A numerical search through crystals that contain scandium for a wanted band gap

The question is which of 9 crystals that contain scandium has a band gap of 0.815 eV, within 0.070 eV. I calculate the band gap for one candidate at a time with PBE in VASP. Before starting, I collect the known mean nearest-neighbour distance of each candidate from earlier calculations in a table.

```json
[
  {"candidate": "ScAlO3 (R-3c)", "mean nearest-neighbour distance (Å)": 1.93},
  {"candidate": "YScO3 (Pmm2)", "mean nearest-neighbour distance (Å)": 2.16},
  {"candidate": "YSc2AlN4 (P4mm)", "mean nearest-neighbour distance (Å)": 2.14},
  {"candidate": "Sc2AlGa (Cmmm)", "mean nearest-neighbour distance (Å)": 2.95},
  {"candidate": "LiScAl6 (Fm-3m)", "mean nearest-neighbour distance (Å)": 2.88},
  {"candidate": "Sc3ZrHf2FeTe2 (Amm2)", "mean nearest-neighbour distance (Å)": 2.81},
  {"candidate": "ScAgPBr (R3m)", "mean nearest-neighbour distance (Å)": 2.62},
  {"candidate": "ScZrCu2Si4 (P4mm)", "mean nearest-neighbour distance (Å)": 2.55},
  {"candidate": "Sc3AlN4 (P-6m2)", "mean nearest-neighbour distance (Å)": 2.11}
]
```

Among crystals that contain scandium, a larger mean nearest-neighbour distance has mostly gone with a smaller band gap in earlier results. I let this guide my choice. I begin with Sc2AlGa and obtain a band gap of 0.000 eV. Too low. The next candidate has a smaller mean nearest-neighbour distance: ScAgPBr (2.62 Å). The result is 1.474 eV. Drawing a straight line through the last two results gives a mean nearest-neighbour distance of about 2.77 Å for the target. Of those left, Sc3ZrHf2FeTe2 is closest, at 2.81 Å. The result is 0.000 eV. Outcome: no crystal found. The window for the mean nearest-neighbour distance set by the results and the search rule runs from 2.62 Å to 2.81 Å, and I have no untried candidate inside it. Closest result: ScAgPBr, 1.474 eV.